The question was at which biaxial strain in the (001) plane the density of Ba2SbI (P4/mmm) reaches 4.609 g/cm³, within 0.010 g/cm³. We answered it with PBE calculations in VASP. The possible settings were 0, +0.8, +1.6 and +2.4 %, and runs were restricted to these.

Starting at 0 %, we obtained 4.812 g/cm³.

Because stretching a crystal usually lowers its density and the last result was too high, the next setting followed directly: +1.6 %. Its run gave 4.673 g/cm³.

A straight line through the last two runs reached the target at about +2.34 %. The nearest available setting was +2.4 %, which gave 4.606 g/cm³.

The value was within the tolerance, so we stopped after three runs.